We want the lattice parameter b of NiRuSi2 (Pmn2_1) to equal 5.546 Å, within 0.004 Å. The setting we vary is the share of Si replaced by Al. Each run is a MACE-MPA-0 calculation in MACE. Keep in mind that only a few settings are available. They are 0, 6.25, 12.5 and 25 %.

Let us start with 12.5 %. The result is 5.500 Å. We are too low. A single run cannot show the right direction. The second run, at 25 %, gives 5.546 Å. The result is close enough to the target of 5.546 Å. We can stop the search now.